For Ge6TeSe5 (C2/m), we look for the pressure giving a density of 5.83 g/cm³, accepting results within 0.04 g/cm³. The calculations use PET-OMat-S in UPET. Calculations can be carried out only at 0, 2, 4 and 8 GPa, so any answer is restricted to these settings.

A first calculation at 0 GPa returns 5.51 g/cm³. At this point the result is too low. It is known that pressure raises the density, so the search moves to 4 GPa, obtaining 6.03 g/cm³. A linear estimate from the last two results puts the target at roughly 2.5 GPa, so the next run is at 2 GPa. It gives 5.81 g/cm³. This lies within the tolerance, so the search ends.